Finding the biaxial strain in the (001) plane that gives ZrS (P4/nmm) a chosen volume per atom

This search looks for the biaxial strain in the (001) plane that gives ZrS (P4/nmm) a volume per atom of 16.50 Å³, to within 0.02 Å³. Each run is an LDA calculation in GPAW 26.7.0. Calculations are available only at -2.25, -1.5, -0.75 and 0 %.

The search starts at 0 %. This gives 16.83 Å³. So far the value was too high. The search moved to -1.5 % because stretching a crystal usually gives it more volume. This run gave 16.50 Å³. This is close enough to the target. The search took two runs in all.